### Lattice parameter a of Mo (bcc) as a function of share of Mo replaced by W

Using UPET 0.3.1 with PET-OMAD-S, we search for the share of Mo replaced by W that brings the lattice parameter a of Mo (bcc) to 3.1485 Å within 0.0010 Å. The accessible settings are restricted to 0, 25, 50, 75 and 100 %.

A first calculation at 50 % yields 3.1415 Å. This is too low, and one run does not show the direction, so a second run follows at 0 %. It gives 3.1300 Å. A linear estimate from the last two runs points to about 80 %. We run the nearest setting, 75 %, and obtain 3.1490 Å. This is within tolerance of the target, and no further runs are needed.